Calculations with PBEsol, performed in VASP, are used to determine the share of Hg replaced by Zn at which CdHg3Te4 (P-43m) attains a formation energy of -0.2563 eV/atom, within 0.0090 eV/atom. No settings other than 0, 33.3, 66.7 and 100 % are accessible to calculation.

The first run, at 0 %, gives -0.2005 eV/atom. At the limit of the range the value obtained was higher than required. The search therefore moves inward to 66.7 %, for which the calculation gives -0.3188 eV/atom. Drawing a straight line through the two latest results gives about 31 % for the target. The run is made at 33.3 %, the nearest available setting, and yields -0.2573 eV/atom. This satisfies the tolerance. In total the search comprised three runs.